For Si2GeN4 (Imma), we look for the biaxial strain in the (001) plane that brings the minimum direct gap to 1.881 eV, to within 0.004 eV, using PBE calculations in VASP 6.6.1. Runs can be done only at -2.4, -1.6, -0.8 and 0 %, and at no other settings.

The first run, at 0 %, gives 1.851 eV. Run one used an extreme setting, and its value was too low. That leaves settings on one side only, and -0.8 % comes next, giving 1.879 eV. This result is within tolerance, and the search is done.